The task: find among 10 crystals that contain selenium one whose density is 5.34 g/cm³, within 0.20 g/cm³. I worked through the candidates one at a time with r2SCAN+D3(BJ) in GPAW. The table gives the mean atomic mass of each candidate, which I knew beforehand:

```
candidate       structure  mean atomic mass (u)
Rb2Se        antifluorite                 83.30
ReSnSe2S2            P3m1                 87.83
PtSnSe4             P-3m1                104.95
Ga3InSe4             P3m1                 79.98
TaInSe4             P-6m2                101.94
Al2TeSe             P-6m2                 65.13
ReMoSe2S2           P-6m2                 84.04
ZnSe          zinc blende                 72.18
NbPt2Te3Se3          P3m1                122.53
PtSeS                P3m1                102.04
```

Among crystals that contain selenium, earlier results suggest that a higher mean atomic mass mostly goes with a higher density. That gave me a way to choose.

1. The first candidate is Al2TeSe, and its density comes out as 3.86 g/cm³.
2. The value is too low, so the next candidate has a higher mean atomic mass: Ga3InSe4, at 79.98 u, giving 5.17 g/cm³.

So this is the crystal the search was meant to find.